# Setting the lattice parameter c of TiTaNb2N4 (P4/mmm) by adjustment of pressure

For TiTaNb2N4 (P4/mmm), the pressure is varied until the calculated lattice parameter c equals 8.800 Å within 0.003 Å. All runs use PET-OMat-S in UPET 0.3.1. Only the following settings can be evaluated: 0, 1.5, 3, 4.5 and 6 GPa.

An initial run is made at 3 GPa and gives 8.770 Å. At this stage the result is too low. It is known that pressure usually shortens the lattice parameters. The search therefore moves to 1.5 GPa, where the value is 8.784 Å. Drawing a straight line through the two most recent results gives an estimate of about −0.2 GPa. At 0 GPa, the nearest setting available, the value is 8.799 Å. The result agrees with the target of 8.800 Å within the tolerance, so no further runs are needed.

All runs discussed in the preceding text are summarized in the table below, in order of execution.

<table>
<tr><th>pressure (GPa)</th><th>c (Å)</th></tr>
<tr><td>3</td><td>8.770</td></tr>
<tr><td>1.5</td><td>8.784</td></tr>
<tr><td>0</td><td>8.799</td></tr>
</table>